Using HSE06 in the unnamed plane-wave code, we determined the pressure required for the mean nearest-neighbour distance of MgGeAs2 (I-42d) to equal 2.432 Å within 0.003 Å. Runs are available at 0, 1.5, 3 and 4.5 GPa and at no other settings.

We began at 0 GPa, which yielded 2.483 Å. The next setting, 1.5 GPa, was selected on physical grounds: the value so far was too high, and pressure usually brings the atoms closer together. This run gave 2.465 Å. A linear estimate based on the last two runs places the target near 4.2 GPa. We therefore calculated at 4.5 GPa, the closest available setting, and obtained 2.433 Å. With this value inside the tolerance, the search was concluded.

The table below lists all runs described above in the order in which they were carried out.

| pressure (GPa) | mean nearest-neighbour distance (Å) |
|---|---|
| 0 | 2.483 |
| 1.5 | 2.465 |
| 4.5 | 2.433 |